Setting the Young's modulus of MgO (rock salt) through the share of Mg replaced by Cd

The task was to find, by calculation with PBEsol in VASP 6.6.1, the share of Mg replaced by Cd at which MgO (rock salt) has a Young's modulus of 183 GPa within 8 GPa. Keep in mind that we can run it at 0, 25, 50, 75 and 100 %, and at no other setting.

Starting at 0 %, the result was 303 GPa.

The first run was at one end of the available settings, and its result came out too high. That leaves only the settings on one side, so the next run used 50 %, which gives 183 GPa.

This result is close enough to 183 GPa, so no further runs are needed. The search took two runs in total.